Target: a volume per atom of 23.086 Å³, within 0.600 Å³, among 12 crystals that contain arsenic. Candidates are calculated sequentially with SevenNet-l3i5+D3(BJ) in SevenNet. The candidates, with their known values of mean atomic mass, are as follows.

| candidate | structure | mean atomic mass (u) |
|---|---|---|
| Al5AsP4 | R3m | 33.4 |
| AlAsO3 | R3m | 30.0 |
| Ga3In2As4N | R3m | 75.3 |
| B5SbAs2P2 | Imm2 | 38.8 |
| Al4SbAs3 | Cm | 56.8 |
| La4ZnAs4O | P-43m | 93.7 |
| In3As2P | C2 | 87.5 |
| Ga3InAs4 | Cm | 78.0 |
| In4SbAs3 | Cm | 100.7 |
| AlBAs2 | Pmn2_1 | 46.9 |
| AuAsP2O7 | C2 | 40.5 |
| AlGa6As4N3 | R3m | 56.2 |

The search draws on a trend seen in earlier results for crystals that contain arsenic, where a higher mean atomic mass mostly comes with a larger volume per atom.

First, AuAsP2O7 is calculated, giving 13.225 Å³.

Too low. The next choice is In3As2P, whose mean atomic mass of 87.5 u is higher, and it yields 27.583 Å³.

A linear estimate from the last two results suggests a mean atomic mass of roughly 72.8 u. The nearest remaining candidate is Ga3In2As4N, at 75.3 u, which yields 22.474 Å³.

Linear estimate for the mean atomic mass at the target: about 76.8 u. Nearest remaining candidate: Ga3InAs4, at 78.0 u, giving 24.302 Å³.

After four runs, the workflow stops without finding a suitable crystal. The rule that guided the search, taken together with the values obtained, places the required mean atomic mass between 75.3 u and 78.0 u. No untried candidate lies within that interval. The nearest value came from Ga3In2As4N, with 22.474 Å³.